Using PET-OMAD-S in UPET, we vary the strain along [110] under uniaxial stress for BaSr2Sn3O9 (P4/mmm) until its density comes to 6.551 g/cm³, within 0.006 g/cm³. The set of possible settings is limited to 0, +0.8, +1.6 and +2.4 %.

At +0.8 %, the first result is 6.592 g/cm³. The current result is too high. We know that stretching a crystal usually lowers its density, so we move to +1.6 %, and the value there is 6.566 g/cm³. A straight line through the last two runs reaches the target at about +2.06 %. The nearest available setting is +2.4 %, which gives 6.538 g/cm³. The search stops without a setting that hits 6.551 g/cm³ within the tolerance. The results for the neighbouring settings +1.6 % and +2.4 % bracket the target, and +2.4 % is the closer of the two, at 6.538 g/cm³. A linear estimate places the target at roughly +2.03 %.